The density of Hf4Ti4Si5 (Cmmm) as a function of biaxial strain in the (001) plane: locating a target value

Our question concerns Hf4Ti4Si5 (Cmmm): which biaxial strain in the (001) plane yields a density of 7.364 g/cm³ within 0.020 g/cm³? We proceed by running PBE calculations in VASP. Since calculations could be done at -1.5, 0, +1.5 and +3 % only, the question must be answered among these values.

The first run, at 0 %, gives 7.244 g/cm³. -1.5 % is the next choice: the value is too low, and stretching a crystal usually lowers its density. It yields 7.359 g/cm³. The result is therefore acceptable and no further runs are needed.